Using ABINIT with LDA, the effective hole mass is calculated for one of 8 crystals that contain selenium after another, until one comes within 0.005 mₑ of 0.412 mₑ.

The band gap of each candidate comes from earlier calculations and is collected in the following table.

```
candidate,structure,band gap (eV)
MgZnSe2,P3m1,1.6
ZnIn2Se4,I-4,0.8
Mg3ZnSe4,P3m1,1.9
MgCdSe2,P3m1,1.3
MgBeSe2,P3m1,2.6
ZnAlInSe4,I-4,1.4
ZnAl2Se4,I-4,2.2
MgZnSe2,R3m,1.6
```

Among crystals that contain selenium, a larger band gap has mostly gone with a larger effective hole mass in earlier results. That is a useful guide for picking the next candidate. A first calculation for MgCdSe2 yields an effective hole mass of 0.325 mₑ. Too low. Moving to a larger band gap, the next choice is Mg3ZnSe4 (1.9 eV), which yields 0.411 mₑ. This is the crystal that was being looked for, so the search ends here.